**Selecting a crystal from the crystals with the zinc-blende structure by its band gap**

Among 11 crystals with the zinc-blende structure, we searched for one with a band gap of 3.39 eV, within 0.09 eV, calculating one candidate at a time with FLEUR MaX-R8.1 at the LDA level. All calculations were carried out on structures that had been relaxed beforehand using PBE.

The table below gives the known mean atomic mass for all candidates.

```
candidate,mean atomic mass (u)
ScN,29.5
ZnS,48.7
PbTe,167.4
BP,20.9
ZnTe,96.5
SiSn,73.4
PtSi,111.6
AgCl,71.7
CdS,72.2
MgO,20.2
GePb,139.9
```

Among crystals with the zinc-blende structure, a higher mean atomic mass has mostly gone with a smaller band gap in earlier results, and the choice of candidates is guided by this.

For the first candidate, PbTe, the calculation gives 0.50 eV. Since the result falls short of the target, we moved to a lower mean atomic mass and calculated BP (20.9 u), obtaining 1.19 eV. As the result is too low, MgO was taken next because of its lower mean atomic mass, 20.2 u, and it gives 3.39 eV. Since this lies within the tolerance, this crystal is the one that was looked for, and three runs were needed in all.